We looked for a crystal among 13 crystals that contain antimony whose minimum direct gap is 4.1 eV, with a tolerance of 0.2 eV. Each candidate was calculated in turn with PBEsol in the unnamed plane-wave code. For each candidate, the formation energy is known from previous calculations:

```
candidate,structure,formation energy (eV/atom)
Ba2LaSbO6,R-3,-2.688
MgGeSb2,I-42d,-0.037
Mg2Sb3AsO12,Cmm2,-1.749
Na2SrCdSb2,Pmc2_1,-0.619
NaSb,P2_1/c,-0.314
MgSb2O6,P4_2/mnm,-1.810
Al5InSb6,C222,-0.111
SbO2,C2/c,-1.412
Al4SbAs3,Cm,-0.331
RbSbF6,R-3,-2.566
Na2BiSbTe4,C2/m,-0.481
Ga2BSbAs2,P3m1,-0.046
AlGaSbAs,R3m,-0.229
```

Earlier results for crystals that contain antimony show that those with a higher formation energy mostly have a smaller minimum direct gap. We used this to guide which candidate to try.

1. For MgSb2O6, our first candidate, we get a minimum direct gap of 1.3 eV.
2. This is too low, so next we tried a crystal with a lower formation energy: Ba2LaSbO6, whose formation energy is -2.688 eV/atom. It gives 4.1 eV.

The result for Ba2LaSbO6, 4.1 eV, is within the tolerance, so Ba2LaSbO6 is our answer. The search took two runs.